Target: a mean nearest-neighbour distance of 2.0016 Å for MgZnO2 (Pm), within 0.0010 Å, reached by adjusting the biaxial strain in the (010) plane. Each run is a PBE calculation in SIESTA 5.4.2. Calculations are possible at -1, 0, +1 and +2 % and at no other setting.

At 0 %, the first result is 1.9977 Å. The value so far is too low. Since stretching a crystal usually moves its atoms apart, +1 % was run next. It gave 2.0039 Å. No available setting satisfies the tolerance. 0 % and +1 % are neighbours whose results enclose 2.0016 Å, but neither is close enough. +1 % is the closest, with 2.0039 Å. Linear interpolation between them gives about +0.6 %.